## Screening crystals of space group Cm for a target band gap

Which of 8 crystals of space group Cm has a band gap of 1.52 eV, within 0.01 eV? The candidates were calculated one at a time with G0W0@r2SCAN in VASP to answer this. The geometries were taken from an earlier relaxation with r2SCAN+D3(BJ). For every candidate, the table below gives the mean atomic mass, which was known beforehand.

```
candidate  mean atomic mass (u)
AlIn7Te8                  115.7
WMo3Se4S4                  76.3
WMoS4                      68.0
AlIn7Se8                   91.4
In2TeSe                   109.1
WMo3SeS7                   64.6
WMo3Se6S2                  84.1
AlIn7S8                    68.0
```

Since earlier results for crystals of space group Cm mostly pair a higher mean atomic mass with a smaller band gap, candidates were chosen with this in mind. The first candidate is AlIn7Te8, whose band gap comes out as 1.19 eV. To raise the value, the search moves to a lower mean atomic mass and takes AlIn7Se8 (91.4 u), which gives 1.52 eV. This is the crystal that was sought, and the search ends here.